## On the pressure needed for a given lattice parameter b in In7Cu2Ag2Au (P2)

Calculations with PBEsol in GPAW 26.7.0 are used to find at which pressure the lattice parameter b of In7Cu2Ag2Au (P2) comes to 9.3853 Å, within 0.0100 Å. Runs could be performed at 0, 2, 4 and 6 GPa and at no other settings.

The first run, at 0 GPa, gives 9.5014 Å. Here the value was too high, and pressure usually shortens the lattice parameters. The next setting chosen on that basis was 2 GPa, giving 9.4247 Å.

Further along, at 4 GPa, the value becomes 9.3610 Å, the previous step having been too short. No setting met the target. The neighbouring settings 2 GPa and 4 GPa bracket the target of 9.3853 Å, but neither result falls within the tolerance. The closer of the two is 4 GPa, with 9.3610 Å, and a straight line between the two results reaches the target at about 3.2 GPa.